For Hf4ZnAl6Ag (C2/m), the aim is to find the share of Al replaced by Ga at which the formation energy comes to -0.3313 eV/atom, within 0.0040 eV/atom, using PBE calculations in SIESTA 5.4.2. Within this work, runs are possible at 0, 33.3, 66.7, 83.3 and 100 % and at no other settings.

A first run is made at 0 % and gives -0.3993 eV/atom. Because the opening run already used the outermost setting and came out too low, the search could move in one direction only. The next run used 33.3 %, with the result -0.3826 eV/atom. Although the last step moved toward the target, it fell short, and 66.7 % is tried next, giving -0.3552 eV/atom. Drawing a straight line through the last two results puts the target at about 96 %, so the next run is at 100 %, the nearest setting available. It gives -0.3157 eV/atom. A straight line through the last two runs reaches the target at about 87 %. The nearest available setting is 83.3 %, and it gives -0.3334 eV/atom. This is within the tolerance, so the search ends here.